Matching a desired density within a set of crystals of space group P4_2/mnm

The question here is which of 12 crystals of space group P4_2/mnm has a density of 9.8 g/cm³, to within 0.2 g/cm³. I calculated the density of the candidates one after another with PBE, using Quantum ESPRESSO.

The candidates and their known mean atomic masses are shown in the table below.

<table>
<tr><th>candidate</th><th>mean atomic mass (u)</th></tr>
<tr><td>Al2MoO6</td><td>27.32</td></tr>
<tr><td>In3Ru</td><td>111.38</td></tr>
<tr><td>MgSb2O6</td><td>40.42</td></tr>
<tr><td>MgNb2O6</td><td>34.01</td></tr>
<tr><td>CaBi2O6</td><td>61.56</td></tr>
<tr><td>Li2TiF6</td><td>19.53</td></tr>
<tr><td>BeSe</td><td>43.99</td></tr>
<tr><td>SnO2</td><td>50.24</td></tr>
<tr><td>In2MoO6</td><td>46.84</td></tr>
<tr><td>TaO2</td><td>70.98</td></tr>
<tr><td>AlW2</td><td>131.55</td></tr>
<tr><td>MoO2</td><td>42.65</td></tr>
</table>

Among crystals of space group P4_2/mnm, a higher mean atomic mass has in earlier calculations mostly gone together with a higher density, and I relied on this to choose the next candidate. The search opened with In2MoO6, which yielded 6.1 g/cm³. Since the result is below the target, the next candidate was TaO2, with a higher mean atomic mass of 70.98 u. This gave 9.8 g/cm³. At 9.8 g/cm³, the 9.8 g/cm³ target is met by TaO2. In all, the search required two runs.